The defect formation energy of point defects in crystals that contain nitrogen and the search for a target value

Sought: a crystal among 11 point defects in crystals that contain nitrogen with a defect formation energy of 5.2 eV, to within 0.3 eV. Calculations use rev-vdW-DF2 in VASP 6.6.1, one candidate after another. Each candidate's outward shift of the neighbours is known from earlier calculations and appears in the following table.

```json
[
  {"candidate": "AlB2N3", "crystal structure": "Cm", "defect": "B vacancy, cell of 35 atoms", "mean outward shift of neighbours (Å)": 0.22},
  {"candidate": "AlB3N4", "crystal structure": "Pm", "defect": "B vacancy (site 1 of 3), cell of 31 atoms", "mean outward shift of neighbours (Å)": 0.21},
  {"candidate": "Al2PN", "crystal structure": "R3m", "defect": "P vacancy, cell of 51 atoms", "mean outward shift of neighbours (Å)": -0.22},
  {"candidate": "GaBSbN", "crystal structure": "R3m", "defect": "B-on-Ga antisite, cell of 28 atoms", "mean outward shift of neighbours (Å)": -0.41},
  {"candidate": "ScB7N8", "crystal structure": "Cm", "defect": "N vacancy (site 5 of 8), cell of 47 atoms", "mean outward shift of neighbours (Å)": 0.02},
  {"candidate": "MnC2S2N2", "crystal structure": "P-1", "defect": "S vacancy, cell of 27 atoms", "mean outward shift of neighbours (Å)": -0.24},
  {"candidate": "H6C6Br3N", "crystal structure": "P2_1/m", "defect": "C vacancy (site 6 of 6), cell of 31 atoms", "mean outward shift of neighbours (Å)": -0.65},
  {"candidate": "AgNO2", "crystal structure": "Imm2", "defect": "N vacancy, cell of 31 atoms", "mean outward shift of neighbours (Å)": -0.58},
  {"candidate": "BSbN2", "crystal structure": "P3m1", "defect": "N vacancy (site 4 of 4), cell of 31 atoms", "mean outward shift of neighbours (Å)": 0.22},
  {"candidate": "AlBN2", "crystal structure": "Cm", "defect": "B vacancy, cell of 31 atoms", "mean outward shift of neighbours (Å)": 0.23},
  {"candidate": "BN", "crystal structure": "P-6m2", "defect": "N vacancy (site 1 of 2), cell of 47 atoms", "mean outward shift of neighbours (Å)": -0.10}
]
```

Within point defects in crystals that contain nitrogen, outward shift of the neighbours and defect formation energy mostly rise together in earlier results, with a larger outward shift of the neighbours giving a higher defect formation energy. This guides which candidate comes next.

First up is the B vacancy in AlB2N3, with a result of 8.5 eV.

That lies above the target. Choosing a smaller outward shift of the neighbours leads to the P vacancy in Al2PN, at -0.22 Å, which gives 1.3 eV.

A straight line through the last two results puts the target at an outward shift of the neighbours of about 0.02 Å. Of those left, the N vacancy in ScB7N8 comes nearest (0.02 Å), and it gives 5.5 eV.

This crystal is the one that was looked for, so the search ends here.